**Search among crystals of space group P4/mmm that contain ruthenium for a target longitudinal speed of sound**

Among 9 crystals of space group P4/mmm that contain ruthenium, a crystal with a longitudinal speed of sound of 5.6 km/s, within 0.1 km/s, is sought. Calculations with SevenNet-l3i5 in SevenNet are carried out for one candidate after another.

For all candidates, the mean atomic mass is known beforehand. The values are listed below.

```
candidate	mean atomic mass (u)
NbCo2Ru	78.0
Ba2ZrRuO6	56.3
Ta2AlRu3	115.3
TiNbRu2	85.7
La3Al2RuO9	47.7
Ba2NbRuO6	56.5
NiRuSi2	54.0
Sr2TaRuO6	55.3
Ti2MnRu	62.9
```

A trend known from earlier results for crystals of space group P4/mmm that contain ruthenium was used: a higher mean atomic mass mostly goes with a lower longitudinal speed of sound.

The calculation for the first candidate, NiRuSi2, yields 6.5 km/s. With the result too high, TiNbRu2 is taken next, as its mean atomic mass of 85.7 u is higher. It gives 5.6 km/s. The target 5.6 km/s is thereby met, so this crystal was taken as the one looked for.